### Finding the right biaxial strain in the (001) plane for a chosen band gap in ZrHfGe2O8 (I-4)

At which biaxial strain in the (001) plane does the band gap of ZrHfGe2O8 (I-4) reach 4.113 eV, to within 0.010 eV? Calculations with PBEsol in GPAW can answer that. Not every setting is open to calculation. Runs can be carried out at -3, -2, -1 and 0 % only.

The search opens at 0 %, with a result of 3.929 eV. With the first run at a limit of the range and its value too low, the remaining candidates all lie on one side. Trying -1 % next gives 4.019 eV. By a linear estimate from the last two runs, the target lies near -2.0 %. The run at -2 %, the nearest setting available, gives 4.108 eV. Close enough: the search is complete.